A wanted maximum zone-centre phonon frequency without LO shift among crystals of three elements

The search covers 9 crystals of three elements and looks for a maximum zone-centre phonon frequency without LO shift of 425 cm⁻¹ ± 10 cm⁻¹. Each candidate gets its own PBE calculation in the unnamed plane-wave code. Each candidate already has a calculated bulk modulus. The values are these:

```
candidate        bulk modulus (GPa)
IrWO4 (P2_1/c)               241.65
HfTa2C3 (Immm)               295.03
Nb5C2N3 (R-3m)               293.86
Sc8P3I3 (C2/m)                47.99
YGaO3 (R32)                  158.72
Ge2Pb3C (P3m1)                41.62
NbGeO4 (Cmmm)                208.00
ScGaO3 (R-3c)                142.96
BaSrSi4 (P-3m1)               52.82
```

In crystals of three elements, a higher bulk modulus usually comes with a higher maximum zone-centre phonon frequency without LO shift, according to earlier results. The search relies on this.

1. We start with ScGaO3. Its maximum zone-centre phonon frequency without LO shift comes out as 637 cm⁻¹.
2. The result exceeds the target. We move to a lower bulk modulus and pick Ge2Pb3C (41.62 GPa), which gives 426 cm⁻¹.

This crystal is the one the search looks for, and the search ends after two runs.